The question is which of 13 crystals that contain indium has a mean nearest-neighbour distance of 2.6750 Å, within 0.0300 Å. The mean nearest-neighbour distance is calculated with SevenNet-0 in SevenNet 0.13.0, one candidate at a time. For every candidate, the mean atomic mass is known in advance:

```
candidate   structure  mean atomic mass (u)
LiInSe2         I-42d                  69.9
Sr2InAgO4      P4/mmm                  57.7
AlGa2In3N6         Cm                  49.6
GaIn3N4            Cc                  58.8
MnIn4FeO8       F-43m                  49.9
In5Sb2P3        I-4m2                  91.1
In4SbAs2P        Amm2                  95.2
Sc3Al2InN6         Cm                  32.3
InSnIO3          Pmmm                  68.1
Sc2InN3          C2/c                  41.1
AlInO3           Imma                  38.0
Sc3InN4        P4/mmm                  38.2
AlIn3O6           R-3                  46.7
```

For crystals that contain indium, earlier results show a larger mean nearest-neighbour distance mostly in those with a higher mean atomic mass. The search follows this. I started with AlInO3. Its mean nearest-neighbour distance comes out as 1.9616 Å. Too low. I moved to a higher mean atomic mass with In4SbAs2P (95.2 u), which gives 2.6502 Å. This is the crystal I was looking for, so the search ends here.